### Finding a chosen band gap among crystals of space group P2/m

The target is a band gap of 0.73 eV, within 0.08 eV. There are 11 crystals of space group P2/m to choose from. Candidates are calculated one by one, using HSEsol in VASP. The structures came from an earlier relaxation. That relaxation used PBE+D3(BJ).

Each candidate comes with a known mean atomic mass. The values are listed here.

```
candidate  mean atomic mass (u)
ZrHfSe4                      98
TaVTe4                      124
HfPtSe4                     115
Bi4Te3Se3                   146
HfTiS4                       59
Ga4TeSe3                     80
HfVTe4                      123
ZrHfS4                       66
ZrTiN2Cl2                    40
Sn2SeS3                      69
Al2PBrCl2                    39
```

Earlier results for crystals of space group P2/m show a trend. Those with a higher mean atomic mass mostly have a smaller band gap. This guides the choice. The search begins with TaVTe4. The band gap is 0.00 eV. Too low. The next candidate needs a lower mean atomic mass. That is ZrHfSe4, at 98 u. Its result is 0.68 eV. That is close enough to 0.73 eV. So this crystal is the answer. It took two runs.